At which biaxial strain in the (11-20) plane does the band gap of ScGaN2 (P3m1) reach 2.60 eV, within 0.02 eV? Calculations with SCAN in GPAW answer this. Structures used here come from an earlier relaxation with PBEsol. Runs are available only at 0, +1.5, +3 and +4.5 %.

The first run, at +3 %, gives 2.37 eV. The first value falls short of the target. A run at +4.5 % is needed to show the direction and yields 2.15 eV. By a straight line through the two latest values, the target lies at about +1.4 %. At +1.5 %, the nearest setting, the result is 2.53 eV. Still short of the target after a step in the right direction, the search moves on to 0 %: 2.59 eV. This meets the target of 2.60 eV within the tolerance, and the search stops after four runs.